At what pressure does the volume per atom of ZnSn2Pb3S6 (P4mm) reach 24.4 Å³, within 0.1 Å³? Calculations with PET-OMat-S in UPET answer the question. Runs were possible at a fixed set of values, namely 0, 0.5, 1 and 1.5 GPa.

The first run, at 0 GPa, gives 25.3 Å³.

So far the value is too high. Physics tells us that pressure lowers the volume per atom. That points the search toward 0.5 GPa. The run there gives 25.0 Å³.

Following a straight line through the last two points leads to about 1.50 GPa. The nearest setting on offer is 1.5 GPa, and it yields 24.4 Å³.

This meets the target closely enough, and the search ends.